We wanted to find the pressure at which ZrAl2PbO6 (P4/mmm) had a volume per atom of 9.77 Å³, give or take 0.03 Å³. For that we ran PBEsol in VASP. Only the settings 0, 4, 8, 12 and 16 GPa are admissible for the calculations.

We opened with a run at 0 GPa. It returned 10.14 Å³. Since pressure lowers the volume per atom, and our value was too high, we went to 4 GPa next. It came out at 9.95 Å³. Going by a straight line through the two latest results, the target sat at roughly 7.8 GPa. The closest setting on offer was 8 GPa, which came out at 9.78 Å³. This was close enough to 9.77 Å³, so no further runs were needed.